At which strain along [0001] under uniaxial stress does the mean nearest-neighbour distance of NbN (WC type) reach 2.222 Å, within 0.001 Å? I ran PBEsol calculations in VASP 6.6.1 to find out. For this check, the available settings are -1, 0, +1 and +2 %, so the answer has to come from one of those.

Starting at 0 % gives 2.215 Å. The value so far is too low. Since stretching a crystal usually moves its atoms apart, the next run goes to +2 %, which gives 2.229 Å.

The last two runs, joined by a straight line, hit the target at roughly +1.0 %. +1 % is the nearest setting I can use, and it gives 2.222 Å. That meets the target of 2.222 Å within the tolerance. The search is finished.